## Search over pressure for a chosen lattice parameter a of Si3N4 (Fd-3m)

Using PET-MAD-S 1.6 in UPET, I search for the pressure that gives Si3N4 (Fd-3m) a lattice parameter a of 7.675 Å, with a tolerance of 0.003 Å. Calculations can be run at 0, 1.5, 3, 4.5 and 6 GPa, but not at values in between or beyond these.

Starting at 4.5 GPa, I get 7.688 Å. At this point the result was too high. It is known that pressure usually shortens the lattice parameters, so the next run used 6 GPa and gave 7.676 Å. With that, the target is met and no further runs are needed.